### Finding a suitable effective electron mass among crystals of space group R3m

We have 11 crystals of space group R3m and want one with an effective electron mass of 0.30 mₑ, within 0.03 mₑ. The effective electron mass is calculated for one candidate at a time, with LDA using Quantum ESPRESSO.

The following table shows the minimum direct gap of the candidates, as found in earlier calculations.

| candidate | minimum direct gap (eV) |
|---|---|
| ZrHfNi2Sn2 | 0.924 |
| Ga3AlAs4 | 0.669 |
| Al3Ga2As5 | 1.035 |
| Ga5AsP4 | 1.271 |
| TaBiC2 | 1.283 |
| SiSnC3 | 0.343 |
| BaTiO3 | 2.352 |
| Zn5TeSe4 | 0.391 |
| CaHfO2F2 | 5.599 |
| Al2AsP | 2.119 |
| ZrSiC2 | 0.948 |

Since earlier results for crystals of space group R3m show that a larger minimum direct gap mostly goes with a larger effective electron mass, we can use the minimum direct gap to guide the choice.

1. The search starts with CaHfO2F2, which gives 3.74 mₑ.
2. Too high. Ga3AlAs4, with a smaller minimum direct gap of 0.669 eV, comes next. It yields 0.04 mₑ.
3. A linear estimate from the two most recent results suggests a minimum direct gap of roughly 1.015 eV. The closest candidate left is Al3Ga2As5, at 1.035 eV, which yields 0.07 mₑ.
4. Below the target: a larger minimum direct gap is needed, and TaBiC2, at 1.283 eV, gives 0.57 mₑ.
5. This is above the target. A smaller minimum direct gap should help. Ga5AsP4 has a minimum direct gap of 1.271 eV, and its result is 0.31 mₑ.

That is close enough to 0.30 mₑ, and the search ends with this crystal.